The task: find the share of Sb replaced by Bi at which Li3Sb (Fm-3m) has a volume per atom of 17.40 Å³, give or take 0.06 Å³. Each trial is a PBEsol calculation run in VASP 6.6.1. The available settings are limited to 0, 25, 50, 75 and 100 %.

The first run, at 50 %, gives 17.71 Å³. We are above the target and need a second point to find the direction. At 100 %, the result is 18.34 Å³.

Using a linear estimate through the last two points gives about 25 %. The nearest setting is 25 %, and there the value is 17.39 Å³. That is close enough. The setting 25 % gives 17.39 Å³, and the target of 17.40 Å³ is met after three runs.